## Screening crystals of space group I4/mmm for a given Debye temperature

We look for a Debye temperature of 384.12 K, within 4.00 K, among 9 crystals of space group I4/mmm. Each candidate is calculated in turn with PET-OMat-S in UPET. For each candidate, the volume per atom is already available from earlier work. The table lists them.

| candidate | volume per atom (Å³) |
|---|---|
| Hg5Te4S | 28.0 |
| Fe2CoCu | 11.5 |
| ThRu2Si2 | 17.4 |
| Ca2PbN2 | 18.0 |
| Zr2TaN3 | 11.7 |
| Ni2Mo3Si10 | 14.7 |
| MnFeNi4Pt2 | 12.5 |
| PtRu4 | 14.2 |
| FeNi2 | 11.0 |

Earlier results for crystals of space group I4/mmm show that those with a larger volume per atom mostly have a lower Debye temperature. This guides the choice of the next candidate.

The first candidate is FeNi2, with a Debye temperature of 461.87 K. Above the target. Next is Ni2Mo3Si10, with a volume per atom of 14.7 Å³, which is larger. The calculation gives 583.70 K. Against expectation, the result for Ni2Mo3Si10 is further off. So more than the volume per atom matters, and we keep searching. Since the value lies above the target, we take Ca2PbN2, whose volume per atom is larger at 18.0 Å³. Its result is 383.06 K. This crystal is the one that was looked for, so the search stops here.